**Locating the shear strain between [010] and [001] at which Si2GeN4 (Imma) attains a given band gap**

The shear strain between [010] and [001] at which the band gap of Si2GeN4 (Imma) attains 1.74 eV, within 0.01 eV, was located by means of PBEsol calculations in VASP. Runs are available at 0, +1.12, +2.25 and +3.38 % and at no other settings.

The first run was performed at +1.12 % and gave 1.82 eV. As this exceeds the target and the direction of change was not yet known, we performed a further calculation at +2.25 %, which yielded 1.79 eV.

The last two results, joined by a straight line, point to about +4.1 %. A calculation at the nearest available setting, +3.38 %, gave 1.73 eV. The result is within the tolerance, and no further runs were needed. In total the search took three runs.